Which of 13 films with (110) faces has an electron affinity of 3.1 eV, to within 0.1 eV? To find out, the electron affinity is calculated for one candidate at a time with PBEsol in VASP. Earlier calculations already give the band gap of each candidate, as the table below shows.

| candidate | crystal structure | film | band gap (eV) |
|---|---|---|---|
| Cs2TiBr2Cl4(110) | Imm2 | 12.0 Å | 1.8 |
| AlCuSe2(110) | I-42d | 7.9 Å | 1.3 |
| V2Cd2O7(110) | C2/m | 16.3 Å | 2.5 |
| ZnCN2(110) | I-42d | 15.5 Å | 3.1 |
| AlAs(110) | zinc blende | 6.1 Å | 0.2 |
| SnS(110) | rock salt | 8.1 Å | 0.8 |
| MgSiAs2(110) | I-42d | 4.2 Å | 1.1 |
| CaSO4(110) | F-43m | 12.0 Å | 4.9 |
| Zn2CdO3(110) | I4/mmm | 9.0 Å | 0.3 |
| NaAgO(110) | I4/mmm | 19.9 Å | 1.4 |
| Pb3TeSe2(110) | I4/mmm | 6.2 Å | 0.9 |
| MgO(110) | rock salt | 6.0 Å | 2.0 |
| GaCuS2(110) | I-42d | 7.5 Å | 1.5 |

Looking at earlier results for films with (110) faces, a larger band gap generally comes with a smaller electron affinity. This trend, limited to films with (110) faces, shapes the search.

We start with MgSiAs2(110), which gives 4.3 eV. That is too high, so the next candidate should have a larger band gap: ZnCN2(110), with 3.1 eV. It gives 3.1 eV. At 3.1 eV, ZnCN2(110) is close enough to 3.1 eV, so the search ends after two runs.